# PbTiO3 (P4mm): dependence of the mean nearest-neighbour distance on biaxial strain in the (001) plane

Target: a mean nearest-neighbour distance of 2.008 Å (tolerance 0.001 Å) for PbTiO3 (P4mm), adjusted through the biaxial strain in the (001) plane. Method: LDA, GPAW. The computed settings are restricted to -1, 0, +1 and +2 %.

The search starts at 0 %, with a result of 1.990 Å. Because stretching a crystal usually moves its atoms apart and the present value is too low, setting +1 % was taken next. It gave 2.000 Å. A straight line through the last two runs reaches the target at about +1.8 %. The nearest available setting is +2 %, which gives 2.008 Å. With this result inside the tolerance, the search is complete. It required three runs.